The question is at which biaxial strain in the (001) plane the minimum direct gap of Li2AgSb (Cmcm) reaches 0.497 eV, to within 0.007 eV. We answer it by calculation with r2SCAN in VASP. The calculations are limited to a fixed set of settings, namely 0, +0.8, +1.6 and +2.4 %, and no values in between are available.

The first run, at +0.8 %, gives 0.547 eV. The result lies above the target, and one run alone does not tell us the direction. At +2.4 % we get 0.641 eV. If we draw a straight line through the last two points, it meets the target near -0.05 %. We take 0 %, the closest setting we have, and obtain 0.499 eV. With this the target of 0.497 eV is reached within the tolerance, and the search ends after three runs.